We ask which of 16 crystals of three elements has a minimum direct gap of 3.65 eV, within 0.10 eV. We compute the minimum direct gap for one candidate at a time with HSE06@PBE in GPAW. All structures had been relaxed with PBE before these calculations. The table below lists the known mean atomic mass of each candidate.

| candidate | mean atomic mass (u) |
|---|---|
| NaBeAs (P6_3/mmc) | 36 |
| NaGaO2 (P6_3/mmc) | 31 |
| PbSb2O6 (R-3m) | 61 |
| Ca2TeO (R-3m) | 56 |
| InAlN2 (R-3m) | 42 |
| HfSnC2 (P3m1) | 80 |
| MgCd2Se3 (P6_3mc) | 81 |
| InAgO2 (P6_3/mmc) | 64 |
| Si5GeN8 (R-3m) | 23 |
| Li2AgF3 (I4/mmm) | 30 |
| SnPbTe2 (P4/mmm) | 145 |
| LiNbSe3 (R3c) | 67 |
| KBiO2 (R-3m) | 70 |
| KCdF3 (cubic perovskite) | 42 |
| Pb3TeSe2 (C2/c) | 151 |
| Zr3HfS8 (Pmm2) | 59 |

Earlier results for crystals of three elements show that a higher mean atomic mass mostly goes with a smaller minimum direct gap. This trend guides the choice of candidates.

We compute MgCd2Se3 first and obtain 1.79 eV. The result undershoots. A lower mean atomic mass should help, so we take NaBeAs (36 u). It returns 2.04 eV. This falls short of the target. The next candidate has a lower mean atomic mass. We choose Si5GeN8, with 23 u, which yields 3.63 eV. The target, 3.65 eV, is thus met by this crystal. In total the search took three runs.